Target: a band gap of 3.32 eV, give or take 0.10 eV. Candidates: 16 crystals that contain lithium. Method: PBEsol in VASP, one crystal per run. The table lists the formation energy of every candidate, taken from earlier calculations.

| candidate | structure | formation energy (eV/atom) |
|---|---|---|
| LiBiSe2 | P4mm | -0.66 |
| Rb2LiInCl6 | R-3m | -1.68 |
| Li2ZnGeSe2S2 | Fmm2 | -0.81 |
| LiTaO3 | Cmcm | -2.60 |
| LiScTaS4 | P2/m | -1.43 |
| LiMoO3 | R-3c | -2.14 |
| Li2La | cubic Laves | 0.12 |
| LiNbO3 | Amm2 | -2.58 |
| Li3AlGa2S3O3 | P1 | -1.60 |
| Li2TiTeO6 | R3 | -2.10 |
| BaLi3GaTe4 | P-43m | -0.68 |
| Li2Al3AgTe6 | P31m | -0.46 |
| CsLi3F4 | Pm-3m | -2.31 |
| Li2Sc2TeSe3 | R3m | -1.20 |
| Li2CoNiO4 | I-4m2 | -1.41 |
| Li6Sb2SeS5 | P1 | -0.92 |

Earlier results on crystals that contain lithium link the two properties. Where the formation energy is higher, the band gap is mostly smaller, and this guides which candidate to try.

1. The first crystal calculated is Li2Sc2TeSe3. Result: 0.67 eV.
2. The value falls short. A lower formation energy should help, so LiTaO3, at -2.60 eV/atom. It gives 3.65 eV.
3. A straight line through the last two results puts the target at a formation energy of about -2.44 eV/atom. Of the candidates left, CsLi3F4 comes nearest, at -2.31 eV/atom, and gives 3.31 eV.

That fits, so the search stops with this crystal after three runs.